Which of 14 films with (11-20) faces has an ionisation energy of 10.097 eV, within 0.070 eV? We calculate the ionisation energy candidate by candidate with r2SCAN in GPAW 26.7.0. The table below lists the band gap of each candidate from earlier calculations.

\begin{tabular}{lrrr}
\hline
candidate & crystal structure & film & band gap (eV) \\
\hline
YTeCl(11-20) & P6\_3mc & 8.5 Å & 2.2 \\
KBiS2(11-20) & R-3m & 4.2 Å & 2.7 \\
AlGa2Sb2As(11-20) & P3m1 & 4.2 Å & 1.7 \\
Tl3AsSe3(11-20) & R3m & 4.9 Å & 2.1 \\
AlP(11-20) & wurtzite & 11.6 Å & 2.2 \\
AlGaInAs3(11-20) & P3m1 & 8.2 Å & 1.5 \\
CaGaGeH(11-20) & P3m1 & 10.4 Å & 0.7 \\
CdS(11-20) & wurtzite & 4.1 Å & 2.7 \\
AlInAs2(11-20) & P3m1 & 8.3 Å & 1.8 \\
MgPbTeSe(11-20) & R3m & 8.5 Å & 1.9 \\
KAsF6(11-20) & R-3 & 7.4 Å & 6.6 \\
Cd2TeS(11-20) & R3m & 8.7 Å & 1.8 \\
ZnSiN2(11-20) & P3m1 & 9.1 Å & 1.4 \\
MgTe(11-20) & wurtzite & 13.7 Å & 3.3 \\
\hline
\end{tabular}

Among films with (11-20) faces, a larger band gap mostly goes with a higher ionisation energy, according to earlier results. We use this to pick the next candidate.

1. For Tl3AsSe3(11-20), the first candidate, we obtain an ionisation energy of 4.655 eV.
2. The result lies below the target. We move to a larger band gap and choose KAsF6(11-20) (6.6 eV), which yields 10.103 eV.

With its value inside the tolerance around the target of 10.097 eV, this crystal completes the search after two runs.